To find the biaxial strain in the (10-10) plane at which MgZnO2 (R3m) attains a maximum zone-centre phonon frequency without LO shift of 658 cm⁻¹, within 1 cm⁻¹, we performed a series of rigid-ion Morse calculations with LAMMPS 22 Jul 2025. Since runs are possible only at -2.25, -1.5, -0.75 and 0 %, the answer is restricted to these values.

The search started from -0.75 %, which gives a value of 653 cm⁻¹. This value is too low, and since a single run does not show in which direction to proceed, a second calculation was performed at 0 %, giving 647 cm⁻¹. From a linear estimate through the previous two runs, the target should lie at about -1.38 %. The closest setting that can be used is -1.5 %, and it gives 658 cm⁻¹. The result is thus within the tolerance, and the search concluded after three runs in total.

The following table reports each of these runs in turn, following the order in which they were performed.

| strain (%) | max. phonon at Γ, no LO shift (cm⁻¹) |
|---|---|
| -0.75 | 653 |
| 0 | 647 |
| -1.5 | 658 |